The question was what pressure brings the change in volume per atom of Zr2HfTiSi4 (Pmm2) to -6.40 %, give or take 0.30 %. I searched for the answer with MACE-MPA-0 in MACE. Runs are possible only at 3, 6, 9 and 12 GPa.

I started at 3 GPa and got -2.38 %. The value from my first run was too high, and that run had used the last setting available in that direction. That left one side only, so I tried 6 GPa and got -4.43 %. A linear estimate from the two latest runs gives about 8.9 GPa. The nearest available setting is 9 GPa, and there the result was -6.25 %. Close enough to the target, so I stopped here.